The question to be answered is at which pressure the density of LiZnP (half-Heusler) reaches 3.872 g/cm³, within 0.030 g/cm³. It is answered by calculations with PBEsol in Quantum ESPRESSO 7.5. Calculations can be carried out at the following settings only: 0, 3, 6, 9 and 12 GPa.

The search is begun at 0 GPa, where 3.776 g/cm³ is found. The next setting is fixed by the observation that pressure raises the density. As the present value is too low, the run is made at 6 GPa. It gives 4.058 g/cm³.

From a linear estimate based on the last two results, the target should be reached near 2.0 GPa. The run is therefore made at 3 GPa, the closest setting available, and 3.925 g/cm³ is obtained. No setting meets the tolerance. The neighbouring settings 0 GPa and 3 GPa give results on either side of 3.872 g/cm³, and the nearer of them, from 3 GPa, is 3.925 g/cm³. Linear interpolation between the two places the target at about 1.9 GPa.